We seek the biaxial strain in the (001) plane at which Hf3Ti5N8 (P2/m) has a mean nearest-neighbour distance of 2.156 Å, to within 0.001 Å. The answer comes from PET-OMat-S calculations run in UPET 0.3.1. No settings other than 0, +1, +2 and +3 % can be run.

At +2 %, the first calculation gives 2.174 Å. Because stretching a crystal usually moves its atoms apart, the search can respond to a value that is too high in a definite way. It continues with +1 %. That run gives 2.165 Å. Drawing a straight line through the two latest points places the target near 0.0 %. The run is made at 0 %, the nearest available setting, and gives 2.156 Å. This result is within the tolerance. No further run is needed.

For reference, the runs are listed below. The order follows the sequence of the calculations.

```
strain (%)  mean nearest-neighbour distance (Å)
2                                         2.174
1                                         2.165
0                                         2.156
```